Which of 11 crystals that contain selenium has an effective hole mass of 0.151 mₑ, within 0.010 mₑ? We calculate the effective hole mass with LAK in VASP 6.6.1, one candidate at a time. The structures used here come from an earlier relaxation with r2SCAN. The table below lists the minimum direct gap for each candidate, taken from earlier calculations.

| candidate | structure | minimum direct gap (eV) |
|---|---|---|
| ZnHgTeSe | P3m1 | 0.317 |
| Zn6SeS5 | P3m1 | 2.677 |
| Ge2SnTe2Se | P3m1 | 0.761 |
| Zn7SeS6 | Imm2 | 2.870 |
| Mg3Zn5Se8 | Pm | 2.765 |
| Pb6Te5Se | P-3m1 | 1.168 |
| SnPb4Se2S3 | I4mm | 0.367 |
| Cd4Te2SeS | Pm | 0.752 |
| TlAg3Se2 | C2/m | 0.994 |
| BaHgGeSe4 | Ama2 | 1.816 |
| Zn2SeS | P3m1 | 2.514 |

To choose the next candidate, we use a trend seen in earlier results for crystals that contain selenium: those with a larger minimum direct gap mostly have a larger effective hole mass. First we calculate Mg3Zn5Se8 and obtain 0.463 mₑ. Too high. Next is Pb6Te5Se, whose minimum direct gap is smaller, at 1.168 eV. Its result is 0.145 mₑ. This lies within the tolerance of the target, so we have found our crystal.